The question here is at which biaxial strain in the (001) plane the density of YScPb (I4/mmm) reaches 6.94 g/cm³, within 0.01 g/cm³. We answer it with PBE calculations in the unnamed code. The available settings are -2.25, -1.5, -0.75 and 0 %, and no others can be run.

The first result, at 0 %, is 6.86 g/cm³. The value so far is too low. Since stretching a crystal usually lowers its density, the next setting to try is -1.5 %, and it gives 7.02 g/cm³. The last two runs, joined by a straight line, point to about -0.75 %. So we take -0.75 %, the closest available setting, which gives 6.94 g/cm³. With that, the result is inside the tolerance and no further runs are needed.

Here are all the runs described above, in the order we did them:

```
strain (%)  density (g/cm³)
0                      6.86
-1.5                   7.02
-0.75                  6.94
```